### Selecting from crystals of four elements a crystal with a required effective electron mass

Out of 9 crystals of four elements, I looked for one with an effective electron mass of 0.281 mₑ, within 0.010 mₑ. Each candidate was calculated in turn using PBE+D3(BJ) in VASP.

For each of the candidates, the minimum direct gap is known from previous calculations. These values are given below.

\begin{tabular}{lrr}
\hline
candidate & structure & minimum direct gap (eV) \\
\hline
SnTeSeO8 & P3m1 & 1.082 \\
Al4Te2SeS & Cm & 1.161 \\
CuBiSbCl & P3m1 & 0.678 \\
Al2InBN4 & Cm & 1.678 \\
HfPtSe3S & Cm & 0.979 \\
ScBiSb2Te6 & Pm & 0.539 \\
K4SrSe2F2 & P4/mmm & 1.310 \\
LuTlPI & R3m & 2.332 \\
ZnCd2SnO4 & Pmm2 & 1.548 \\
\hline
\end{tabular}

The choice of candidates was guided by earlier results for crystals of four elements, in which a larger minimum direct gap is mostly accompanied by a larger effective electron mass. For the first candidate, Al4Te2SeS, the effective electron mass is 0.343 mₑ. As this is too high, a crystal with a smaller minimum direct gap was needed, and HfPtSe3S, at 0.979 eV, gives 0.474 mₑ. This is further from the target than before, despite the minimum direct gap of HfPtSe3S, so the minimum direct gap alone cannot guide the search. I carried on nonetheless. Since the result is too high, I moved to ScBiSb2Te6, whose minimum direct gap is smaller at 0.539 eV, and this gives 0.285 mₑ. This lies close enough to the target of 0.281 mₑ, so the search ended with this crystal after three runs.